Among 14 crystals that contain niobium, the one with a density of 8.729 g/cm³ is to be found, to within 0.300 g/cm³. The candidates are calculated one at a time in VASP 6.6.1 with r2SCAN. The table below gives the known mean atomic mass of all candidates.

| candidate | structure | mean atomic mass (u) |
|---|---|---|
| NbCoSi | half-Heusler | 60 |
| Nb3Si | Pm-3n | 77 |
| Zr2NbN3 | P-6 | 53 |
| Ta2Nb2WMoC3N3 | Cm | 75 |
| ZrNb3Si2C6 | P3m1 | 42 |
| Nb6AlSnC2 | Fm-3m | 73 |
| Ta5NbC6 | P-3m1 | 89 |
| Nb2CN | C2/m | 53 |
| Nb3Al3C5 | P6_3/mmc | 38 |
| TiNbN2 | I4_1/amd | 42 |
| ZrTa2NbSi8 | Amm2 | 64 |
| Nb3W | Fm-3m | 116 |
| Ta4NbCr3C4 | Pm | 85 |
| TiNb2Al9 | C2/m | 40 |

For crystals that contain niobium, the mean atomic mass and the density have mostly risen together in earlier results: a higher mean atomic mass went with a higher density. The next candidate is chosen on this basis.

The calculation is first made for TiNb2Al9, giving 4.202 g/cm³. A higher mean atomic mass should bring the value up, so Nb3Si is chosen, with 77 u. Its result is 7.563 g/cm³. The next candidate is chosen with a straight line through the last two results, which meets the target at a mean atomic mass of about 90 u. This is closest to Ta5NbC6 (89 u), which gives 13.256 g/cm³. A lower mean atomic mass should bring the value down, so Ta4NbCr3C4 is chosen, with 85 u. Its result is 11.425 g/cm³. The search ends without a match. From the results obtained so far and the rule used to guide the search, the wanted crystal is expected to have a mean atomic mass between 77 u and 85 u, but none of the untried candidates falls in that range. The closest result, 7.563 g/cm³, was obtained for Nb3Si.